Adjusting the shear strain between [0001] and [11-20] to obtain the required minimum direct gap in MgSe (wurtzite)

This section determines, by G0W0@PBE calculations in VASP 6.6.1, the shear strain between [0001] and [11-20] that brings the minimum direct gap of MgSe (wurtzite) to 4.126 eV with a tolerance of 0.005 eV. Prior to these calculations, all structures had been relaxed using PBEsol. It should be borne in mind that the workflow permits runs at 0, +1.8, +3.6 and +5.4 % alone.

The search begins at +3.6 %, where the value is 4.088 eV.

The value is too low. With only one point there is no indication of direction, so a second run follows at 0 %, giving 4.142 eV.

A straight line through the last two runs reaches the target at about +1.1 %. The nearest available setting is +1.8 %, which gives 4.126 eV.

This falls within tolerance, so the search is complete after three runs.